Searching crystals of space group I4mm for a set volume per atom

We searched 17 crystals of space group I4mm for a volume per atom of 19.1 Å³ within 0.6 Å³, running SevenNet-0 in SevenNet on one candidate at a time.

Each candidate's mean atomic mass, known beforehand, is listed here.

| candidate | mean atomic mass (u) |
|---|---|
| Sr2CaZr2O7 | 42.5 |
| LaMgAlO4 | 36.3 |
| BaPb3O4 | 102.9 |
| CaMgMnO4 | 26.2 |
| Ti4V4Mn4FeCo3 | 53.0 |
| Ti4V4Mn4Fe3Co | 52.6 |
| K2ReICl5 | 63.2 |
| BaAg2AsP | 91.8 |
| BaIn2AuGe | 127.3 |
| Ba2SrCaTi4O12 | 39.3 |
| Sr3ZrRuO7 | 47.3 |
| Ba2Pd4BiAs3 | 113.4 |
| ZrHf3Pb4O12 | 82.4 |
| BaAl2AuGe | 92.2 |
| BaNb2Al2Pb3O12 | 59.5 |
| LaFeGe3 | 82.5 |
| HfTi2N2O | 53.0 |

The choice was guided by earlier results for crystals of space group I4mm: a higher mean atomic mass mostly went with a larger volume per atom. We started with BaNb2Al2Pb3O12, which gave 12.8 Å³. This was too low, so the next candidate had a higher mean atomic mass: BaAg2AsP, at 91.8 u. It gave 22.9 Å³. The linear estimate pointed to a mean atomic mass of about 79.6 u. Among the remaining candidates, ZrHf3Pb4O12 was nearest with 82.4 u, and it gave 14.7 Å³. To bring the value up, we picked LaFeGe3, with a higher mean atomic mass of 82.5 u, and obtained 19.1 Å³. This crystal was the one sought, which ended the search.